Goal: find the pressure that gives Co3PdPt2O6 (C2/m) a lattice parameter a of 4.817 Å, to within 0.006 Å. Method: PBEsol in CP2K. Runs are possible only at 0, 4, 8 and 16 GPa.

We start at 0 GPa. The result is 4.874 Å. So far the value is too high. Physics helps here: pressure usually shortens the lattice parameters. The next run therefore uses 8 GPa and gives 4.813 Å.

That is close enough to 4.817 Å. We stop here. Interpolated between runs: 4.817 Å at about 7.48 GPa.